We are looking for a crystal among 12 crystals that contain niobium with an effective hole mass of 2.29 mₑ, give or take 0.06 mₑ. Each candidate is calculated in turn with PBE+D3(BJ) in the unnamed code.

Here is the band gap of each candidate, taken from earlier calculations.

```
candidate         band gap (eV)
NbSbS4 (I-4)               0.55
NbSeSBr2 (Cm)              1.04
NbInS4 (I-4)               0.94
NbReSe2S2 (Cm)             0.46
NbSe2Br2 (C2/m)            0.62
NbReMoS6 (Cm)              0.50
NaLiNb2Br12 (Pc)           1.46
Nb2Se3SBr4 (Cm)            0.80
ScNbS4 (I-4)               1.63
NbSbC2 (R3m)               0.33
NbAsS4 (I-4)               0.38
Nb2SeS3Br4 (Cm)            1.10
```

Among crystals that contain niobium, a larger band gap has mostly gone together with a larger effective hole mass in earlier results, which helps guide the choice here.

Starting with NaLiNb2Br12, we get 1.91 mₑ. To bring the value up, we choose a crystal with a larger band gap, namely ScNbS4 (1.63 eV). The result is 2.31 mₑ. This crystal meets the target of 2.29 mₑ within the tolerance, and the search ends.